Task: search 11 crystals that contain magnesium for a minimum direct gap of 3.7 eV within 0.1 eV, running mBJ in VASP for one candidate at a time. The geometries come from an earlier relaxation with another method, PBE.

For each candidate, the mean atomic mass is given:

| candidate | structure | mean atomic mass (u) |
|---|---|---|
| MgC2 | I4/mmm | 16.1 |
| MgZn5S6 | P3m1 | 45.3 |
| Mg4SiGe2SnN8 | P1 | 31.3 |
| MgCd3Se4 | P3m1 | 84.7 |
| MgSnN2 | P3m1 | 42.8 |
| Mg2TeS | P-4m2 | 52.1 |
| MgO2 | R-3m | 18.8 |
| MgCd3Te4 | P3m1 | 109.0 |
| MgSiN2 | Pna2_1 | 20.1 |
| MgCdPb2O4 | Pm | 76.9 |
| MgCd3S4 | P3m1 | 61.2 |

For crystals that contain magnesium, earlier results show that those with a higher mean atomic mass mostly have a smaller minimum direct gap, so the choice follows mean atomic mass.

Candidate 1 is MgSiN2, which gives 5.7 eV. To bring the value down, we choose a higher mean atomic mass. MgCd3S4 has 61.2 u and gives 2.9 eV. The last two results, on a straight line, meet the target at a mean atomic mass of about 49.5 u. Nearest among those left: Mg2TeS, 52.1 u, giving 2.8 eV. With Mg2TeS, the result departs from the target despite the rule of thumb. Mean atomic mass is therefore not everything, and we proceed. To bring the value up, we choose a lower mean atomic mass. Mg4SiGe2SnN8 has 31.3 u and gives 3.7 eV. The search ends at Mg4SiGe2SnN8, which gives 3.7 eV, after four runs.